Let's find which pressure brings the lattice parameter a of C (diamond) to 3.5079 Å, within 0.0020 Å. The calculations use MEAM in LAMMPS 22 Jul 2025. The set of possible runs is limited to 0, 5, 10, 15 and 20 GPa.

At 5 GPa, the first calculation comes out at 3.5434 Å. The value so far is too high. We know that pressure usually shortens the lattice parameters, so the next setting should lie on the side that corrects this. That points to 15 GPa, which gives 3.5191 Å. A straight line through the last two results hits the target at roughly 19.6 GPa. The nearest setting to that is 20 GPa, which gives 3.5076 Å. Since this is within the tolerance of the target value, there is no need for another run.